## Candidates for a given volume per atom among crystals that contain molybdenum

Among 11 crystals that contain molybdenum, a crystal with a volume per atom of 23.2 Å³, within 0.4 Å³, is sought. Candidates are calculated one after the other with PBE in VASP.

Each candidate is listed below with its mean atomic mass, which was known beforehand.

```
candidate   structure  mean atomic mass (u)
SrMo3      Cu3Au type                    94
Ba3Mo           Fm-3m                   127
NiPdIrWMo          Cm                   127
ZrMoGe4         P-3m1                    80
NdMo           P4/mmm                   120
TiMo3Si8       P4/mmm                    47
MoS2             Cmmm                    53
AlMo3C          P-4m2                    65
MoH4           P6/mmm                    20
PtMo2        P6_3/mmc                   129
MoBi        rock salt                   152
```

The selection is guided by a trend seen in earlier results for crystals that contain molybdenum: where the mean atomic mass is higher, the volume per atom is mostly larger as well.

1. A first calculation was made for MoS2, giving 19.0 Å³.
2. Since the result was too low, ZrMoGe4 was chosen next for its higher mean atomic mass of 80 u. A value of 18.1 Å³ was obtained.
3. The result for ZrMoGe4 moved away from the target, against the rule of thumb, so the mean atomic mass is evidently not all that counts. The search was continued. To bring the result up, a candidate with a higher mean atomic mass is needed. The next calculation is for NdMo, with a mean atomic mass of 120 u, and gives 22.9 Å³.

This is the crystal that was looked for, and no further candidates are examined. In total, three runs were required.